**Matching a target minimum direct gap within crystals of space group R-3m**

Among 11 crystals of space group R-3m, we look for a minimum direct gap of 2.98 eV within 0.10 eV, running LAK calculations in VASP 6.6.1 for one candidate at a time. These calculations start from structures that we relax beforehand with PBEsol. Below, we list the mean atomic mass of each candidate, available before the search.

```
candidate,mean atomic mass (u)
InCuO2,52.6
NaInO2,42.5
Ca2PI,59.5
Ca2SbI,82.2
SrCa2Zr2Nb2O12,38.3
YOF,41.3
AuAsO2,76.0
Pb5Te4Se,162.5
RbScO2,40.6
ScIn3Cd2O8,53.0
Ca2AsI,70.5
```

The choice follows a trend from earlier results for crystals of space group R-3m: where the mean atomic mass is higher, the minimum direct gap is mostly smaller.

For ScIn3Cd2O8, the first candidate, we get 2.30 eV. To bring the value up, we take SrCa2Zr2Nb2O12, a crystal with a lower mean atomic mass of 38.3 u. The result is 2.89 eV. This crystal meets the criterion, and the search closes.